For TiTe2 (single layer), the biaxial strain in its plane giving a film height of 3.37 Å, with a tolerance of 0.01 Å, was searched for. The calculations were carried out at the PBE level using VASP 6.6.1. Only the settings 0, +1.2, +2.4 and +3.6 % can be used for the runs.

Initially, +1.2 % was used, and 3.45 Å was obtained. The first value lies above the target. To establish which way to proceed, a second run was carried out at 0 %. The result was 3.49 Å. A straight line through the last two runs reaches the target at about +3.6 %. The nearest available setting, +3.6 %, was used next and gave 3.37 Å. This lies within the tolerance, and the search is ended.